Which pressure gives LiTi8O13 (R-3) a volume per atom of 10.26 Å³, to within 0.02 Å³? We find out by calculating with PBEsol in VASP. The runs are limited to 0, 2, 4 and 8 GPa, and nothing in between.

At 0 GPa, our first calculation gives 10.72 Å³. Right now we are too high. Here the physics helps: pressure lowers the volume per atom. That points us to 4 GPa, which gives 10.49 Å³. A straight line through the last two runs hits the target at about 8.0 GPa. The nearest setting we can use is 8 GPa, and it gives 10.27 Å³. We now hit 10.26 Å³ within the tolerance, which finishes the search after three runs.